## Ta3VN4O4 (Cm): setting the density by changing the strain along [010] under uniaxial stress

For Ta3VN4O4 (Cm), the strain along [010] under uniaxial stress is changed until the density is 7.768 g/cm³, within 0.009 g/cm³. All runs are done with PBEsol in Quantum ESPRESSO. Only the values -3, -1.5, 0, +1.5 and +3 % can be sampled in the calculations.

We start at 0 %. The result is 7.675 g/cm³. The value so far is too low. We know that stretching a crystal usually lowers its density. The next run therefore used -1.5 %. It gave 7.721 g/cm³. A straight line through the last two runs reaches the target at about -3.0 %. The nearest available setting is -3 %, which gives 7.767 g/cm³. The result is within the tolerance, so the search stops. In total we made three runs.